Our question concerns AlPO4 (P6_3mc): what biaxial strain in the (0001) plane brings its strain normal to the plane to 2.1 %, give or take 0.2 %? To find out, we run PBE calculations in VASP. Keep in mind that runs are available only at -2.4, -1.2, +1.2 and +2.4 %, so the answer has to be one of these values.

The first calculation, at −1.2 %, yields 1.0 %. Since the value is too low and a crystal that is stretched in a plane usually gets thinner across it, there is no need to test settings on the other side. The next run, at −2.4 %, produces 2.1 %. This meets the target of 2.1 % within the tolerance, and the search is complete.